### Which value of the pressure brings CsBr (rock salt) to the wanted mean nearest-neighbour distance

My goal was a mean nearest-neighbour distance of 3.4119 Å for CsBr (rock salt), within 0.0090 Å, by adjusting the pressure. I did the calculations in ABINIT at the PBEsol level. Runs are possible only at 0, 1, 2 and 3 GPa.

I began with 0 GPa, which gave 3.5957 Å. The value so far was too high. Since pressure usually brings the atoms closer together, I knew which side to go to, and the next run at 2 GPa gave 3.4587 Å.

A linear estimate from the two latest runs gives about 2.7 GPa. The nearest available setting is 3 GPa, and there the result was 3.4122 Å. This meets the target of 3.4119 Å within the tolerance, and I ended the search after three runs.